The task is to find, among 9 crystals of four elements, a crystal whose maximum zone-centre phonon frequency without LO shift is 636 cm⁻¹ within 20 cm⁻¹. Calculations with r2SCAN+D3(BJ) in the unnamed code treat one candidate after another.

Previous calculations supply the following values of bulk modulus:

```
candidate,structure,bulk modulus (GPa)
ScGaAu2Se4,P-3m1,63
LuBiS2O,P4/nmm,74
Mg2HfSiO6,R3,174
YScGaN3,P3m1,202
AlInCu2O4,P-3m1,161
Ca3Ag3Bi2P,P-6,60
SrZrTeO2,P4/mmm,95
Ba2TiSiO6,Fm-3m,199
YSc2InN4,P2/m,196
```

The choice of candidate follows a pattern seen earlier for crystals of four elements. Where the bulk modulus is higher, the maximum zone-centre phonon frequency without LO shift is mostly higher as well.

For SrZrTeO2, calculated first, the result is 331 cm⁻¹.

Too low. The next candidate should have a higher bulk modulus, so we take YSc2InN4 (196 GPa). Its result is 636 cm⁻¹.

The search stops here, since this crystal meets the requirement. It took two runs.